Which of 11 crystals of space group I-4m2 has a minimum direct gap of 0.8 eV, within 0.1 eV? To answer this, we calculate the minimum direct gap with PW91 in SIESTA, one candidate at a time.

We begin with what is already known. Earlier calculations provide the formation energy for every candidate, and these values are collected here.

```json
[
  {"candidate": "Si9Sn", "formation energy (eV/atom)": 0.06},
  {"candidate": "LiCr4AsO8", "formation energy (eV/atom)": -1.99},
  {"candidate": "AlIn2SbP2", "formation energy (eV/atom)": -0.26},
  {"candidate": "Si9Ge", "formation energy (eV/atom)": 0.01},
  {"candidate": "LiCr4SbO8", "formation energy (eV/atom)": -2.00},
  {"candidate": "Sc5In2N7", "formation energy (eV/atom)": -1.38},
  {"candidate": "Al3As2N", "formation energy (eV/atom)": -0.59},
  {"candidate": "Al3Sb2P", "formation energy (eV/atom)": -0.31},
  {"candidate": "Al3P2N", "formation energy (eV/atom)": -0.75},
  {"candidate": "Sc5Al2N7", "formation energy (eV/atom)": -1.76},
  {"candidate": "LiCr4BiO8", "formation energy (eV/atom)": -2.01}
]
```

For crystals of space group I-4m2, a higher formation energy has mostly gone together with a smaller minimum direct gap in earlier results. We use this to decide which candidate to try. First we calculate LiCr4SbO8 and obtain 1.3 eV. This is above the target. A higher formation energy should help. Sc5In2N7 has a formation energy of -1.38 eV/atom, and its result is 1.7 eV. The result for Sc5In2N7 moved away from the target, against the rule of thumb. So the formation energy is not all that counts. The search continues. To bring the value down, we move to a higher formation energy and take AlIn2SbP2, at -0.26 eV/atom. The calculation gives 0.3 eV. A straight line through the last two results puts the target at a formation energy of about -0.66 eV/atom. Of the remaining candidates, Al3As2N comes nearest, with -0.59 eV/atom, and gives 0.2 eV. The rule of thumb does not hold for Al3As2N, whose result lies further from the target. Clearly more than the formation energy counts here, and we continue. As the value falls short of the target, a crystal with a lower formation energy is chosen next. This is Al3P2N, at -0.75 eV/atom, and the result is 0.8 eV. Since the result lies within the tolerance of the target, this is the crystal we were searching for.